### Sifting through crystals that contain barium for a given effective hole mass

Among 9 crystals that contain barium, the aim is one with an effective hole mass of 1.687 mₑ, give or take 0.050 mₑ. The effective hole mass is calculated with PBE in the unnamed plane-wave code for one candidate after another.

Previous calculations supply the band gap for all of the candidates, collected here.

```
candidate            band gap (eV)
BaCuAgO2 (C2/c)                1.7
Ba2Hf2S3O3 (Fmmm)              0.9
Ba2Cd2BiAsF2 (P4mm)            0.5
BaSrHf2O6 (Cmmm)               3.6
BaCdAsF (P4/nmm)               1.0
BaClF (P4/nmm)                 5.4
BaTi3Pb2O9 (P3m1)              2.6
BaHfTiSnO6 (F-43m)             2.4
BaCaTi2O6 (R3m)                2.5
```

A useful pattern holds for crystals that contain barium in earlier results: a larger band gap mostly comes with a larger effective hole mass.

To begin, Ba2Cd2BiAsF2 is calculated. Its effective hole mass is 0.249 mₑ. Below the target, then. Next in line is BaClF, chosen for its larger band gap of 5.4 eV, and it gives 1.679 mₑ. The search stops at BaClF, whose value of 1.679 mₑ meets the target.